**LaAlO3 (cubic perovskite): finding the right share of La replaced by Bi for a target density**

Take LaAlO3 (cubic perovskite). Which share of La replaced by Bi gives it a density of 6.53 g/cm³, to within 0.10 g/cm³? We'll find out by running r2SCAN in VASP 6.6.1. The choices are 0, 25, 50, 75 and 100 %. Those are the only settings we can run.

Start with 75 %. It comes out at 8.30 g/cm³. That's too high. One run doesn't tell us which way to go. So we try 25 % next. It gives 7.13 g/cm³.

The value moved toward the target but stopped short. So we try 0 %, further along. It gives 6.56 g/cm³. That is inside the tolerance. We end the search after three runs.